## Screening crystals of four elements for a target minimum direct gap

Which of 12 crystals of four elements has a minimum direct gap of 4.0 eV, give or take 0.1 eV? To answer this, we calculate the minimum direct gap of one candidate after another, using HSEsol in the unnamed plane-wave code. The structures entering these calculations come from an earlier relaxation with PBE.

Below you find the mean atomic mass of each candidate, taken as known before the search starts.

| candidate | structure | mean atomic mass (u) |
|---|---|---|
| Sr2HfTiO6 | Amm2 | 49.8 |
| BaSc2ZrO6 | R32 | 41.4 |
| Si2GeSnO8 | Cmmm | 31.3 |
| Y2TaSbO8 | Cm | 50.7 |
| Zr2HfSiO8 | Cmm2 | 43.1 |
| V2MnCoAs2 | R3m | 60.9 |
| La4CdS6O | P6_3mc | 73.0 |
| ZrHfTi2O8 | Pmmm | 41.1 |
| Sr2TiPbO6 | P4/mmm | 52.6 |
| Ba2ZnMoO6 | Fm-3m | 53.2 |
| CsScMo2O8 | P-3m1 | 41.5 |
| MgSnB2O6 | R-3 | 26.1 |

Among crystals of four elements, earlier results show that the minimum direct gap is mostly smaller when the mean atomic mass is higher, which gives us a sensible order in which to test the candidates. We begin the search with La4CdS6O, obtaining a minimum direct gap of 3.3 eV. Too low. A crystal with a lower mean atomic mass should bring us closer, so we try V2MnCoAs2 with 60.9 u, which gives 1.1 eV. The result for V2MnCoAs2 moved away from the target, against the rule of thumb, so the mean atomic mass is not all that counts. We continue the search. Since we are below the target, the next candidate should have a lower mean atomic mass. We choose Si2GeSnO8, whose mean atomic mass is 31.3 u, and get 4.0 eV. This matches the target of 4.0 eV, so the search stops after three runs.